For SrI2 (Pnma), the strain along [100] under uniaxial stress is changed until the volume per atom is 45.21 Å³, within 0.03 Å³. All runs are done with PBE in VASP. Only the values -1.5, -0.75, 0, +0.75 and +1.5 % can be sampled in the calculations.

The starting point is 0 %. It gives 44.96 Å³. The last value was too low. It is known that stretching a crystal usually gives it more volume. This points to +0.75 % as the next setting. The run gave 45.11 Å³. A straight line through the last two runs reaches the target at about +1.25 %. The nearest available setting is +1.5 %, which gives 45.28 Å³. We found no setting that fits. +0.75 % and +1.5 % are neighbouring settings, and their results bracket the target of 45.21 Å³. Both fall outside the tolerance. +1.5 % gives the closest value, 45.28 Å³. A straight line between the two results meets the target at about +1.19 %.